Calculations with WC, run in Quantum ESPRESSO, are used to find the biaxial strain in the (111) plane that gives Ba2HfTiO6 (Fm-3m) a band gap of 2.38 eV within 0.01 eV. The structures used were those relaxed previously with PBEsol, a separate method. The runs are restricted to the settings 0, +0.5, +1 and +1.5 %. Intermediate values cannot be computed.

Starting at 0 %, the result is 2.48 eV. The first value, obtained at the extreme setting, exceeds the target. Only one side is left open, and the next run, with +0.5 %, gives 2.43 eV. From a straight line through the last two points, about +1.00 % is expected to meet the target. The nearest setting is +1 %, and it gives 2.38 eV. Since this is within the tolerance, the search is closed, having taken three runs in total.